The question addressed here is what biaxial strain in the (100) plane gives Hf2V2CN3 (C2/m) a volume per atom of 10.721 Å³, within 0.020 Å³. It is answered by a sequence of MACE-MPA-0 calculations in MACE 0.3.16. Calculations are available only at the following settings: 0, +1, +2 and +3 %.

At 0 %, the initial calculation yields 10.595 Å³. So far the result is too low. It is known that stretching a crystal usually gives it more volume. The search therefore moves to +1 %, which yields 10.727 Å³. With this result inside the tolerance, the search is complete after two runs. An interpolation between the calculated points places the exact value of 10.721 Å³ at roughly +0.95 %.